The task is to find, among 10 crystals of four elements, a crystal whose band gap is 2.246 eV to within 0.100 eV. The band gap is computed with LAK in VASP, one crystal after another. Each crystal structure was first relaxed with r2SCAN, and the calculations started from these geometries. Below is the mean atomic mass of each candidate, known before the search starts.

```json
[
  {"candidate": "Al2Ga3InN6", "structure": "P-4m2", "mean atomic mass (u)": 38.5},
  {"candidate": "Y4AlGaN6", "structure": "Cm", "mean atomic mass (u)": 44.7},
  {"candidate": "Sc2Al3B3N8", "structure": "Pm", "mean atomic mass (u)": 19.7},
  {"candidate": "VWCN", "structure": "R3m", "mean atomic mass (u)": 65.2},
  {"candidate": "NbInCS", "structure": "R3m", "mean atomic mass (u)": 62.9},
  {"candidate": "La2TiFeO6", "structure": "Fm-3m", "mean atomic mass (u)": 47.8},
  {"candidate": "AgSbTeSe", "structure": "R3m", "mean atomic mass (u)": 109.1},
  {"candidate": "Hf2Ti2VN5", "structure": "C2/m", "mean atomic mass (u)": 57.4},
  {"candidate": "KLaHf2O6", "structure": "Amm2", "mean atomic mass (u)": 63.1},
  {"candidate": "Ta4GeSnC4", "structure": "P3m1", "mean atomic mass (u)": 96.3}
]
```

In earlier work on crystals of four elements, crystals with a higher mean atomic mass mostly had a smaller band gap. We rely on this trend, within crystals of four elements, to pick the next candidate.

The first calculation, for Hf2Ti2VN5, gives 0.000 eV.

The result is below target, so Sc2Al3B3N8, with a lower mean atomic mass of 19.7 u, is next. It gives 2.777 eV.

The value exceeds the target, so Al2Ga3InN6, with a higher mean atomic mass of 38.5 u, comes next and gives 2.234 eV.

So this is the crystal we were looking for.